The question is at which share of Ti replaced by Ge the density of TiO2 (P6_3/mmc) reaches 2.014 g/cm³, within 0.050 g/cm³. It is answered by PET-MAD-S 1.6 calculations in UPET 0.3.1. Runs may be carried out at 0, 25, 50, 75 and 100 %, and at no other settings.

First, 100 % is tried. This gives 2.808 g/cm³. Too high a value was returned by the first run, made at an extreme setting. This left settings on a single side, of which 75 % was taken next. It gave 2.532 g/cm³. A straight line through the last two runs reaches the target at about 28 %. The nearest available setting, 25 %, gives 2.045 g/cm³. With this, the target of 2.014 g/cm³ is met within the tolerance, and the search is ended.